Finding the biaxial strain in the (001) plane that gives MgZn2CdO4 (Cm) a chosen density

At which biaxial strain in the (001) plane does the density of MgZn2CdO4 (Cm) reach 5.090 g/cm³, within 0.009 g/cm³? Calculations with MACE-MPA-0 in MACE answer this. For this question the available settings are -2, -1, 0, +1 and +2 %. No other values can be computed.

The first run, at 0 %, gives 5.135 g/cm³. Here the value is too high, and stretching a crystal usually lowers its density. This points to +2 % as the next setting, which yields 5.052 g/cm³.

A straight line through the last two runs reaches the target at about +1.1 %. The nearest available setting is +1 %, which gives 5.093 g/cm³. At +1 %, the value of 5.093 g/cm³ meets the target of 5.090 g/cm³, after three runs.